We want the shear strain between [110] and [001] at which Zn5TeSe4 (I-4m2) has a mean nearest-neighbour distance of 2.464 Å, to within 0.001 Å. The runs below use PBEsol in VASP 6.6.1. Only the settings 0, +1.5, +3 and +4.5 % can be used here, so any value in between has to be judged from these runs.

We start at 0 %. This gives 2.467 Å. Starting from an extreme setting, the first result was too high. Settings on that side are exhausted by definition, so we move inward to +3 %. The result there is 2.461 Å. A linear estimate from the last two runs puts the target near +1.5 %. We run at +1.5 %, the closest available setting, and get 2.464 Å. This falls inside the tolerance, so no further runs are needed. In total the search took three runs.